## Protocol: selecting one of the films that contain sodium by its surface energy

Aim: a crystal among 11 films that contain sodium with a surface energy of 0.16 J/m², within 0.03 J/m². Method: PBEsol in the unnamed plane-wave code, one candidate at a time. From earlier calculations I already have the mean nearest-neighbour distance for every candidate:

| candidate | crystal structure | film | mean nearest-neighbour distance (Å) |
|---|---|---|---|
| Na3I2Br(11-20) | P-6m2 | 6.5 Å | 2.95 |
| Na3Ag2Cl5(010) | Immm | 11.0 Å | 2.71 |
| KNa2AsO4(100) | I-42m | 11.5 Å | 1.97 |
| BaNaP(10-10) | P-62m | 6.8 Å | 2.97 |
| Na3SbSe4(001) | I-43m | 18.5 Å | 2.69 |
| NaLiCl2(11-20) | R-3m | 9.4 Å | 2.51 |
| NaTaO3(11-20) | R3c | 5.5 Å | 1.97 |
| NaCoO2(11-20) | R-3m | 8.7 Å | 1.97 |
| KNaSe(110) | half-Heusler | 7.7 Å | 3.02 |
| K2NaAlF6(110) | Fm-3m | 11.5 Å | 2.03 |
| Na3VO4(100) | I-42m | 7.5 Å | 1.89 |

Earlier results for films that contain sodium show that those with a larger mean nearest-neighbour distance mostly have a lower surface energy. I use this to guide the choice of the next candidate.

1. The first candidate is Na3SbSe4(001), which gives 0.25 J/m².
2. Too high. The next candidate has a larger mean nearest-neighbour distance: Na3Ag2Cl5(010) (2.71 Å). The result is 0.17 J/m².

That matches the target of 0.16 J/m² within the tolerance, and I stop after two runs.